Locating the biaxial strain in the (100) plane at which Ge3Sn (P-4m2) attains a required strain normal to the plane

To identify the biaxial strain in the (100) plane giving a strain normal to the plane of 1.932 % (tolerance 0.200 %) for Ge3Sn (P-4m2), we performed MACE-MPA-0 calculations in MACE at several settings. Runs are available at -2, -1, +1 and +2 % and at no other settings.

The initial setting of +1 % results in -0.773 %. Because a crystal that is stretched in a plane usually gets thinner across it, a result that is too low points towards -2 %. The calculation at that setting gives 1.792 %. This lies within the tolerance, and the search ends here.